The strain along [11-20] under uniaxial stress is varied until the volume per atom of InTe (P6_3/mmc) comes to 36.18 Å³, within 0.02 Å³. The runs use r2SCAN+rVV10 in the unnamed code. The available settings are -0.75, 0, +0.75 and +1.5 %, and no others can be run.

The first setting is 0 %, and it gives 35.93 Å³. So far the result is too low. It is known that stretching a crystal usually gives it more volume. This points to +0.75 % as the next setting, which gives 36.06 Å³. A straight line through the last two runs reaches the target at about +1.44 %. The nearest available setting is +1.5 %, which gives 36.18 Å³. This result is close enough to the target, so no further run is needed.